We seek the biaxial strain in the (001) plane at which the Fermi velocity of ZrNbN2 (P4/mmm) comes to 7.5 ×10⁵ m/s, within 0.1 ×10⁵ m/s. Each run is a calculation with PW91 in Quantum ESPRESSO 7.5. Only the settings 0, +1.2, +2.4 and +3.6 % can be computed.

Starting at 0 %, we obtain 8.2 ×10⁵ m/s. With the first run at the edge of the range and its value too high, one side of the range is closed. The next run is at +2.4 %. Its value is 7.8 ×10⁵ m/s. A straight line through the last two runs reaches the target at about +4.2 %. The nearest available setting is +3.6 %, and it gives 7.5 ×10⁵ m/s. This meets the target of 7.5 ×10⁵ m/s within the tolerance. The search stops after three runs.